Screening of crystals that contain germanium for a given band gap

Among 8 crystals that contain germanium, a crystal with a band gap of 5.11 eV, within 0.08 eV, is sought. Candidates are calculated one after another with PBE, using the unnamed plane-wave code. The mean nearest-neighbour distance of each candidate is known from earlier calculations and is listed below.

```
candidate         mean nearest-neighbour distance (Å)
GeSe2O6 (P2_1/c)                                1.751
GaInSiGeO7 (P1)                                 1.766
Mo2SiGe (P2_1)                                  2.474
Na4SiGeS4O2 (Cm)                                2.168
Ge3C5 (P-43m)                                   1.783
GeSnPb2Cl8 (Pm)                                 2.695
Si4GeC3O16 (C2)                                 1.482
Li2GeS3 (Cc)                                    2.281
```

For crystals that contain germanium, the band gap is mostly smaller where the mean nearest-neighbour distance is larger, according to earlier results. This relation informs the selection. The first candidate is Na4SiGeS4O2, with a calculated band gap of 2.54 eV. This is below the target, so a crystal with a smaller mean nearest-neighbour distance is taken next. The choice is Si4GeC3O16, whose mean nearest-neighbour distance is 1.482 Å, and it gives 5.15 eV. This lies within the tolerance, and the crystal is accordingly the one being looked for.